Indium-doped crystals: identification of a crystal with a specified change in volume per atom

Target: a change in volume per atom of 2.262 % within 0.100 %, among 11 indium-doped crystals. Each candidate was calculated individually with MACE-MPA-0 using MACE. Earlier calculations give the following values of the distance to the site's neighbours for the candidates.

| candidate | crystal structure | defect | mean distance to neighbours (Å) |
|---|---|---|---|
| FeGe | P2_13 | In-doped, cell of 32 atoms | 2.7720 |
| SrSnO3 | Imma | In-doped, cell of 30 atoms | 2.1671 |
| MgCu4Sn | F-43m | In-doped, cell of 24 atoms | 3.0085 |
| ZrHf3O8 | Pmm2 | In-doped, cell of 24 atoms | 2.1487 |
| MgZnSi2O6 | R3 | In-doped, cell of 40 atoms | 2.1302 |
| Si3C | Pm | In-doped, cell of 24 atoms | 2.2885 |
| Mg2SiO4 | spinel | In-doped, cell of 56 atoms | 2.1757 |
| Mg3ZnO4 | P3m1 | In-doped, cell of 32 atoms | 2.1056 |
| Zn2Sn3O8 | P6_3mc | In-doped, cell of 26 atoms | 2.2168 |
| Li7Sn2 | Cmmm | In-doped, cell of 36 atoms | 3.0552 |
| CdGeAs2 | I-42d | In-doped, cell of 40 atoms | 2.6897 |

Among indium-doped crystals, a larger distance to the site's neighbours has mostly gone with a smaller change in volume per atom in earlier results, and the selection was made accordingly.

1. For In-doped Si3C, the first candidate, the calculated change in volume per atom is 4.223 %.
2. The value lies above the target. In-doped MgCu4Sn, whose distance to the site's neighbours is larger at 3.0085 Å, was calculated next and gives 1.170 %.
3. Linear estimate: a distance to the site's neighbours of about 2.7510 Å. Nearest remaining candidate: In-doped FeGe, with 2.7720 Å. Result: 2.309 %.

This crystal is the one sought, and the search ends after three runs.